The longitudinal speed of sound of BAs (zinc blende) is to be brought to 7.416 km/s (tolerance 0.020 km/s) by varying the biaxial strain in the (001) plane. Each run uses PBEsol in Quantum ESPRESSO. Only the following settings are open for runs: 0, +1, +2 and +3 %.

First run at 0 %: 7.731 km/s. The starting setting was the end of the available range, and its value was too high. The search can move in one direction only. Next: +1 %, giving 7.634 km/s. Straight-line estimate: +3.2 %. Next run at the nearest available setting, +3 %. Result 7.427 km/s. That meets the target 7.416 km/s within tolerance. Search stopped after three runs.